Using PBEsol in Quantum ESPRESSO, candidates among 11 crystals with the Heusler structure are calculated one by one until one has a bulk modulus within 5 GPa of 100 GPa.

Earlier calculations give the following values of mean nearest-neighbour distance for the candidates.

```
candidate  mean nearest-neighbour distance (Å)
NaLi2As                                 2.7627
TaAlRu2                                 2.6505
YScCu2                                  2.8727
TiGaNi2                                 2.5163
Mg2AgRh                                 2.7429
ZrAlNi2                                 2.6212
BeAlCo2                                 2.3465
TiTaCu2                                 2.6444
HfAlNi2                                 2.6073
TiAlNi2                                 2.5226
YInAu2                                  2.9780
```

For crystals with the Heusler structure, earlier results suggest that a larger mean nearest-neighbour distance mostly comes with a lower bulk modulus. The candidates are picked with this in mind. First comes YScCu2. Its bulk modulus is 88 GPa. Too low. Next is NaLi2As, chosen for its smaller mean nearest-neighbour distance of 2.7627 Å, and it gives 36 GPa. With NaLi2As, the result moved away from the target, which the rule of thumb did not predict. Mean nearest-neighbour distance is not everything, and the search continues. Since the value is too low, the search moves to a smaller mean nearest-neighbour distance. The choice is HfAlNi2 (2.6073 Å), which gives 174 GPa. The straight line through the last two points meets the target at a mean nearest-neighbour distance near 2.6906 Å. The candidate closest to this is TaAlRu2 (2.6505 Å): 262 GPa. The result for TaAlRu2 moved away from the target, against the rule of thumb, so mean nearest-neighbour distance is not all that counts. The search continues. To bring the value down, Mg2AgRh is taken next, since its mean nearest-neighbour distance is larger (2.7429 Å). The result is 99 GPa. This is the crystal that was looked for, so the search ends here.